Using VASP with PBE+rVV10L, candidates from 11 crystals of three elements are calculated one by one until one has a band gap of 0.43 eV within 0.09 eV. Geometries come from an earlier relaxation with PBE.

Known values of mean atomic mass for the candidates are as follows.

```json
[
  {"candidate": "Ge2N2O", "structure": "Imm2", "mean atomic mass (u)": 37.85},
  {"candidate": "Ge2Sn3C", "structure": "P3m1", "mean atomic mass (u)": 85.57},
  {"candidate": "ScNbO4", "structure": "Cmmm", "mean atomic mass (u)": 33.64},
  {"candidate": "In2SN", "structure": "R-3m", "mean atomic mass (u)": 68.93},
  {"candidate": "MgSiO3", "structure": "R-3", "mean atomic mass (u)": 20.08},
  {"candidate": "GaInN2", "structure": "R-3m", "mean atomic mass (u)": 53.14},
  {"candidate": "Ge4SnC", "structure": "P3m1", "mean atomic mass (u)": 70.21},
  {"candidate": "Mn3AgN", "structure": "Pm-3m", "mean atomic mass (u)": 57.34},
  {"candidate": "TiVO3", "structure": "R3c", "mean atomic mass (u)": 29.36},
  {"candidate": "Si3SnC4", "structure": "P-43m", "mean atomic mass (u)": 31.38},
  {"candidate": "NiCuSn2", "structure": "P-3m1", "mean atomic mass (u)": 89.91}
]
```

Earlier results for crystals of three elements show that those with a higher mean atomic mass mostly have a smaller band gap. This guides the choice.

Starting with Ge2N2O gives 2.33 eV. Too high. Turning to a higher mean atomic mass, the next candidate is In2SN (68.93 u), which gives 0.00 eV. Linear estimate: a mean atomic mass near 63.19 u. The closest remaining candidate is Mn3AgN at 57.34 u, which yields 0.00 eV. Below target, so the search moves to a lower mean atomic mass: GaInN2 at 53.14 u gives 0.41 eV. The search ends here, after four runs: this crystal meets the target, 0.43 eV.